For SiC3 (P-4m2), the minimum direct gap depends on biaxial strain in the (001) plane. The aim is a value of 1.870 eV, within 0.009 eV. The calculations are done with RPBE in VASP 6.6.1. The settings at which a calculation may be performed are restricted to -2, -1, 0, +1 and +2 %.

The first run is at 0 %. It gives 1.825 eV.

The value is below the target. The direction is not yet known. A second run at +2 % gives 1.745 eV.

Draw a straight line through the last two results. It meets the target near -1.1 %. The closest setting is -1 %, which gives 1.872 eV.

This result is within the tolerance. In total the search used three runs.